At which pressure does the lattice parameter c of SrZrAl2O6 (P4/mmm) come to 7.31 Å, within 0.01 Å? Calculations with r2SCAN, performed in VASP 6.6.1, are used to answer this. Only the following settings can be evaluated: 0, 2, 4 and 6 GPa.

The starting point is 0 GPa. The result there is 7.38 Å.

With the result too high, the next setting is chosen on the side indicated by physics: pressure usually shortens the lattice parameters. The run at 4 GPa returns 7.33 Å.

A straight line through the last two runs reaches the target at about 5.6 GPa. The nearest available setting is 6 GPa, which gives 7.31 Å.

This meets the tolerance, and the search is complete after three runs.